Using SIESTA 5.4.2 with PBEsol, the ionisation energy is calculated for candidates from 8 films that contain barium, one at a time, until one reaches 4.2 eV within 0.1 eV. Prior to these calculations, all structures had been relaxed using PBE. Earlier calculations give the following values of band gap for the candidates.

| candidate | crystal structure | film | band gap (eV) |
|---|---|---|---|
| BaMnO3(11-20) | P6_3/mmc | 5.8 Å | 0.294 |
| Ba3ZnP2S(110) | P4/mmm | 6.6 Å | 0.905 |
| Ba2ZnMoO6(110) | Fm-3m | 8.7 Å | 1.554 |
| Ba2LaTaO6(010) | C2/m | 6.1 Å | 2.608 |
| Ba2PdO3(100) | Immm | 3.9 Å | 0.508 |
| BaSrS2(001) | – | 12 Å, Ba at the surface | 2.184 |
| Ba2LaNbO6(010) | C2/m | 9.2 Å | 2.279 |
| Ba2AgAuBi2(11-20) | P-6m2 | 10.0 Å | 0.389 |

Among films that contain barium, a larger band gap has mostly gone with a higher ionisation energy in earlier results. This trend is used to choose which candidate to try.

The first candidate is Ba2PdO3(100), whose ionisation energy comes out at 1.4 eV.

The value falls short of the target, so the next candidate should have a larger band gap. Ba2LaTaO6(010), at 2.608 eV, gives 4.2 eV.

This crystal is therefore the one being looked for.